The task: find among 10 crystals that contain hafnium one whose formation energy is −0.6087 eV/atom, within 0.0800 eV/atom. I worked through the candidates one at a time with PW91 in VASP.

For each candidate, the mean nearest-neighbour distance is known from earlier calculations. Here are the values.

<table>
<tr><th>candidate</th><th>structure</th><th>mean nearest-neighbour distance (Å)</th></tr>
<tr><td>Hf3Ti2N5</td><td>I4/mmm</td><td>2.1936</td></tr>
<tr><td>HfSnSe4</td><td>P-4m2</td><td>2.6726</td></tr>
<tr><td>HfTiPb2O6</td><td>Pmm2</td><td>2.0541</td></tr>
<tr><td>ZrHfVO6</td><td>P3m1</td><td>2.1148</td></tr>
<tr><td>ZrHfSiO6</td><td>P3m1</td><td>2.0013</td></tr>
<tr><td>ZrHfSe4</td><td>P-4m2</td><td>2.6849</td></tr>
<tr><td>HfTiPb2O6</td><td>Amm2</td><td>2.0433</td></tr>
<tr><td>ZrHfO4</td><td>P-4m2</td><td>2.0736</td></tr>
<tr><td>ZrHfS4</td><td>P-4m2</td><td>2.5424</td></tr>
<tr><td>HfTiN2</td><td>P-6m2</td><td>2.1921</td></tr>
</table>

Earlier results for crystals that contain hafnium show that those with a larger mean nearest-neighbour distance mostly have a higher formation energy, and I used this to guide my choice.

I started with ZrHfSiO6, which gives −2.8639 eV/atom. Since the value is too low, I chose HfSnSe4, with a mean nearest-neighbour distance of 2.6726 Å, which is larger. The result is −0.6249 eV/atom. This is the crystal I was looking for, and the search ends after two runs.